# Screening crystals with the Heusler structure for a given elastic constant C12

Which of 15 crystals with the Heusler structure has an elastic constant C12 of 61 GPa, within 8 GPa? To answer this, the elastic constant C12 is computed with PET-OMat-S, using UPET, for one candidate at a time. The following table summarizes the mean nearest-neighbour distance of the candidates, as obtained in earlier calculations.

```
candidate,mean nearest-neighbour distance (Å)
LiIn2Pt,2.8622
VCo2Pb,2.6566
Co2MoGe,2.5472
Ti2RuMo,2.7020
LiCd2Ru,2.8127
Ga2CoCu,2.5520
NbCo2Pt,2.6085
MgScAg2,2.9274
CuHg2Sn,3.0751
MnFe2Si,2.4159
Ni2PdSn,2.6386
TiAl2Pt,2.7024
LiSnPb2,3.2996
TiMn2Mo,2.5750
AlRu2Mo,2.6453
```

For crystals with the Heusler structure, earlier results show a general trend: where the mean nearest-neighbour distance is larger, the elastic constant C12 is mostly lower. This trend guides the choice.

The first calculation is made for MnFe2Si and yields 215 GPa. The result lies above the target, so the search turns to LiIn2Pt, whose mean nearest-neighbour distance of 2.8622 Å is larger. Its calculated value is 76 GPa. A straight line fitted to the previous two results reaches the target at a mean nearest-neighbour distance of about 2.9104 Å. Of those not yet calculated, MgScAg2 (2.9274 Å) comes nearest and yields 65 GPa. This is close enough to the target of 61 GPa, and the search among the crystals ends here.